## Tuning the band gap of Zr2N2O (P2_1/m) by biaxial strain in the (001) plane

The question addressed here is what biaxial strain in the (001) plane gives Zr2N2O (P2_1/m) a band gap of 2.829 eV, allowing a deviation of 0.001 eV. It is answered by calculations with PBE0@PBE in GPAW. All calculations start from structures relaxed with PBE. Only the following settings can be computed: -3, -1.5, 0, +1.5 and +3 %.

The first run, at 0 %, gives 2.850 eV.

As the value exceeds the target and the direction is not yet known, the next run is placed at -3 %. It gives 2.829 eV.

As this lies within the tolerance around the target value, 2.829 eV, the search stops here after two runs.